The mean nearest-neighbour distance of crystals that contain carbon and how to select by it

We want to find, among 11 crystals that contain carbon, a crystal with a mean nearest-neighbour distance of 2.177 Å, allowing 0.009 Å either way. The mean nearest-neighbour distance is calculated one candidate after another with r2SCAN in VASP.

The table below gives the mean atomic mass of each candidate, which is known in advance.

| candidate | mean atomic mass (u) |
|---|---|
| Nb3Al3C5 (P6_3/mmc) | 38.16 |
| Ta3V2C5 (C2/m) | 70.48 |
| TaVMoC2 (R3m) | 70.37 |
| TaNb4VC2N4 (Cm) | 56.96 |
| Zr2CN (Pmmm) | 52.12 |
| WMoC2 (R-3m) | 75.95 |
| Hf6Al2CN (C2/m) | 115.09 |
| ZrTi2MoC4 (P2/m) | 41.37 |
| TiSi3C4 (Amm2) | 22.52 |
| HfCrC2 (P4/mmm) | 63.63 |
| Ge7Pb3C2 (Cm) | 96.17 |

Among crystals that contain carbon, earlier results show that a higher mean atomic mass mostly goes with a larger mean nearest-neighbour distance. This trend helps us decide which candidate to try next.

We start with Ta3V2C5, for which the calculation gives 2.135 Å.

That falls short, so we pick a candidate with a higher mean atomic mass, namely WMoC2 (75.95 u), which yields 2.179 Å.

The result meets the condition, so this is the crystal sought, found after two runs.